Worked example: searching crystals that contain nitrogen for a target band gap

We are looking for a band gap of 4.35 eV, within 0.10 eV, among 10 crystals that contain nitrogen. The band gap is calculated for one crystal at a time, with LDA in VASP. A relaxation with PBE provided the crystal structures for these calculations. We already know the mean atomic mass of every candidate, as listed below.

```
candidate     structure  mean atomic mass (u)
BN          zinc blende                  12.4
ZrNb2N3           P-3m1                  53.2
Al3Ga2BN6            Cm                  26.3
Cs2Mg3SeN2       P6/mmm                  55.7
Zr3Hf2N5           R-3m                  70.1
ZrTi2TaVN5         Imm2                  48.9
GaInN2             R-3m                  53.1
Sc2AlN3            Immm                  26.5
VCrN2            P4/mmm                  32.7
Ga4AsP2N            R3m                  53.7
```

For crystals that contain nitrogen, earlier results show the mean atomic mass and the band gap mostly moving in opposite directions, so a higher mean atomic mass suggests a smaller band gap. That guides our choice.

1. We start with Ga4AsP2N, which gives 0.00 eV.
2. Since the result is too low, BN comes next. Its mean atomic mass of 12.4 u is lower. The calculation gives 4.34 eV.

This crystal meets the target, and we have found it after two runs.